In this section, the biaxial strain in the (001) plane was sought at which the density of Ti3TaSi4 (Pmmm) reached 5.797 g/cm³ to within 0.020 g/cm³. The runs were made with PET-MAD-S 1.6 in UPET. Calculations could be performed at 0, +1.5, +3 and +4.5 %, and at these settings alone.

The first run, at +1.5 %, gave 6.030 g/cm³. The current result was too high. As stretching a crystal usually lowers its density, the setting was moved to +4.5 %, where the value came out at 5.808 g/cm³. Since the value was within the tolerance, the search concluded, having required two runs in all.